The biaxial strain in the (001) plane that gives InP (zinc blende) a chosen band gap

The task is to find a biaxial strain in the (001) plane for InP (zinc blende). At that biaxial strain in the (001) plane, the band gap should be 0.698 eV, within 0.020 eV. Calculations with G0W0@PBE in VASP answer this. The crystal structures were relaxed beforehand with PBE. The settings at which a calculation may be performed are restricted to -2, -1, 0, +1 and +2 %.

The search begins at 0 %. There the value is 0.888 eV. The value is above the target. The direction is not yet known. A second run at +1 % gives 0.766 eV. Draw a straight line through the last two results. It meets the target near +1.6 %. The closest setting is +2 %, which gives 0.642 eV. Result: no setting fits. The neighbours +1 % and +2 % straddle the target of 0.698 eV. Both miss it by more than the tolerance. The closer value is 0.642 eV, for +2 %. A straight line between the two results reaches the target at about +1.5 %.